Tuning the mean nearest-neighbour distance of TaSbO5 (I4mm) by changing the pressure

Suppose we need the mean nearest-neighbour distance of TaSbO5 (I4mm) to be 1.9141 Å, to within 0.0010 Å. At which pressure does that happen? Calculations with PBE in VASP 6.6.1 can tell us. Keep in mind that runs can only be done at the following settings: 0, 1.5, 3 and 4.5 GPa.

To begin, a run at 1.5 GPa yields 1.9074 Å. So far the value is too low. Since pressure usually brings the atoms closer together, the next setting should lie on the side this points to, so we try 0 GPa. It gives 1.9145 Å. We are now within the tolerance, which ends the search after two runs. For a finer answer, interpolation between the runs puts exactly 1.9141 Å at roughly 0.08 GPa.